This search uses PBE+D3(BJ) in VASP 6.6.1 to calculate the formation energy of 11 crystals that contain selenium, one at a time, until one comes to -0.48 eV/atom within 0.02 eV/atom. Earlier calculations already give the volume per atom of each candidate:

```
candidate            volume per atom (Å³)
TiMoTe2Se2 (Pm)                    22.432
TiSnSe2S2 (P2/m)                   21.917
Ti2W2SeS7 (Cm)                     18.136
VSn2Se5S (Cm)                      23.563
Mo4TeSe4S3 (P3m1)                  19.233
TaSn2SeS5 (P3m1)                   21.639
Al2SeS2 (P-3m1)                    21.953
NbSbSe4 (P2/m)                     24.085
TiNbW2Se4S4 (P-6m2)                19.116
ZrSn4Se10 (P-3m1)                  25.381
SnSe2 (CdI2 type)                  25.600
```

For crystals that contain selenium, earlier data suggest the volume per atom and the formation energy mostly rise together: a larger volume per atom usually means a higher formation energy. This steers the search.

The search opens with Al2SeS2, and the result is -0.83 eV/atom. Below target. Next is SnSe2, chosen for its larger volume per atom (25.600 Å³), and it gives -0.37 eV/atom. A straight line through the last two results puts the target at a volume per atom of about 24.728 Å³. Of the crystals left, NbSbSe4 comes nearest, at 24.085 Å³, and gives -0.49 eV/atom. That is a match, which ends the search after three runs.